Volume per atom of VAlFe2 (Heusler) as a function of biaxial strain in the (001) plane

For VAlFe2 (Heusler), the biaxial strain in the (001) plane is to be found at which the volume per atom equals 11.298 Å³ to within 0.020 Å³. The question is answered by calculations with SCAN, using VASP. No settings other than -1, -0.5, 0, +0.5 and +1 % were considered in the calculations.

First, a run at 0 % is performed, giving 11.213 Å³. The next run used +0.5 %, which gave 11.299 Å³. This setting was chosen on the side indicated by physics, since stretching a crystal usually gives it more volume and the preceding value was too low. This value lies within the tolerance, so the search was concluded after two runs. From an interpolation between the runs, exactly 11.298 Å³ is expected at about +0.494 %.